For BaTiO3 (cubic perovskite), which shear strain between [001] and [110] gives a minimum direct gap of 1.81 eV? A result within 0.01 eV counts. We find out with WC in FLEUR. The structures used here come from an earlier relaxation with PBEsol. Only a fixed set of settings can be run: 0, +1.5, +3 and +4.5 %.

The first try is at 0 %, and it gives 1.89 eV. Since the first setting was at the end of the list and gave a value that is too high, the remaining settings all lie on one side. We take +1.5 %. The result is 1.82 eV. That is within the tolerance, so the search stops here.